### The transverse speed of sound of crystals that contain rubidium and the selection of a candidate

To find which of 10 crystals that contain rubidium reaches a transverse speed of sound of 2.219 km/s within 0.090 km/s, the candidates are calculated one by one with MACE-MPA-0 in MACE 0.3.16.

Each candidate's mean atomic mass is known in advance, as the following table shows.

```
candidate     structure  mean atomic mass (u)
RbPb2AsBr2        P-6m2                 122.4
Rb6BiAs          P4/mmm                  99.6
RbLiSO4            P6_3                  26.9
Rb2Y2S3O             Pm                  57.6
RbHf2GaO6        P4/mmm                  60.8
RbF           rock salt                  52.2
RbLiBi2O6            R3                  60.6
RbLi6BiO6          R-3m                  30.9
Cs3RbPb4Br12         Pm                 113.6
Rb2PtH6           Fm-3m                  41.3
```

Among crystals that contain rubidium, a higher mean atomic mass has mostly gone with a lower transverse speed of sound in earlier results, and the choice of candidates follows this.

1. A first calculation for RbLi6BiO6 yields 3.437 km/s.
2. Too high a result points to a higher mean atomic mass, and RbHf2GaO6, at 60.8 u, is calculated next, yielding 3.331 km/s.
3. The result is too high, so the next candidate should have a higher mean atomic mass: Rb6BiAs, at 99.6 u, which gives 1.111 km/s.

After three runs, the search ends without a match. Going by the results so far and the rule that guided the search, the wanted crystal should have a mean atomic mass between 60.8 u and 99.6 u, yet none of the untried candidates falls in that range. The closest result was that of Rb6BiAs, with 1.111 km/s.